This search uses r2SCAN in the unnamed code to find out at which share of Ti replaced by Zr the lattice parameter b of MgTi2O5 (Cmcm) comes to 9.7307 Å, within 0.0300 Å. For this, the options are 0, 25, 50, 75 and 100 %, with nothing outside that list.

The search opens with a run at 25 %. The result is 9.8944 Å.

Since the result is above the target and one run cannot show the way, the next run is at 0 %. It comes out at 9.7245 Å.

That is within tolerance of the target, so the search stops here after two runs.